The question is at which biaxial strain in the (0001) plane the volume per atom of Ba2LaTaO6 (R-3) reaches 16.55 Å³, within 0.05 Å³. Calculations with PBE in SIESTA 5.4.2 answer it. Calculations are available only at 0, +1.5, +3 and +4.5 %, so the answer must be chosen from these settings.

Starting at +4.5 % gives 17.50 Å³. It is known that stretching a crystal usually gives it more volume. The present value is too high, so the search moves to +1.5 % and obtains 16.84 Å³.

A linear estimate places the target at about +0.2 %. At 0 %, the nearest available setting, the result is 16.56 Å³. This meets the target of 16.55 Å³ within the tolerance, and no further runs are needed.